Goal: a density of states near the Fermi level of 0.46 states/eV per atom ± 0.01 states/eV per atom among 11 crystals of the Cu3Au type. Candidates are calculated one by one (HSE06, VASP).

The table lists the mean nearest-neighbour distance of every candidate, as known from earlier calculations.

| candidate | mean nearest-neighbour distance (Å) |
|---|---|
| Ag3Hg | 2.9761 |
| ZnAg3 | 2.8825 |
| InAg3 | 2.9774 |
| Ni3Sn | 2.6053 |
| HfPd3 | 2.8101 |
| Zn3Sn | 2.9549 |
| CdAg3 | 2.9637 |
| TiAl3 | 2.7962 |
| AlPt3 | 2.7433 |
| FePd3 | 2.7383 |
| AlPd3 | 2.7402 |

Earlier results for crystals of the Cu3Au type show that those with a larger mean nearest-neighbour distance mostly have a lower density of states near the Fermi level. This guides the choice.

The first candidate is Zn3Sn, with a density of states near the Fermi level of 0.34 states/eV per atom.

Below the target, so a smaller mean nearest-neighbour distance is needed: TiAl3, at 2.7962 Å, gives 0.46 states/eV per atom.

So this crystal is the one sought.